Picking one of the crystals of space group P6_3mc by its maximum zone-centre phonon frequency without LO shift

We search 12 crystals of space group P6_3mc for one with a maximum zone-centre phonon frequency without LO shift of 2470.3 cm⁻¹, give or take 80.0 cm⁻¹, running r2SCAN+D3(BJ) in the unnamed plane-wave code for one candidate at a time. Below, the table gives each candidate with its mean nearest-neighbour distance from earlier calculations.

```
candidate  mean nearest-neighbour distance (Å)
WSe2                                     2.529
TiGeO4                                   1.741
BiTeF                                    2.692
BiTeCl                                   2.987
MoSiC2                                   1.923
MgS                                      2.438
CdS                                      2.532
BiTeBr                                   3.048
ZnS                                      2.321
CuSeCN                                   1.506
BiTeI                                    3.118
CuCNO                                    1.344
```

Earlier results for crystals of space group P6_3mc show that those with a larger mean nearest-neighbour distance mostly have a lower maximum zone-centre phonon frequency without LO shift. This guides the choice of candidates.

First candidate: BiTeBr. Its maximum zone-centre phonon frequency without LO shift comes out at 167.5 cm⁻¹. Since the value is too low, we try CuCNO, which has a smaller mean nearest-neighbour distance (1.344 Å). Result: 2417.7 cm⁻¹. The result meets the target of 2470.3 cm⁻¹, so this crystal is the answer.